The elastic constant C12 of LiI (rock salt) should come to 24 GPa, within 1 GPa. The question is which pressure achieves this, and PBE calculations in Quantum ESPRESSO 7.5 settle it. Runs were possible at a fixed set of values, namely 0, 1.5, 3 and 6 GPa.

We start at 3 GPa. The result is 19 GPa. That is too low. A single run does not show which way to go, so a second run follows at 0 GPa. It gives 13 GPa. A linear estimate from the last two runs puts the target near 5.5 GPa. We run at 6 GPa, the nearest setting. The result is 24 GPa. The value falls within the tolerance. With three runs, the search is complete.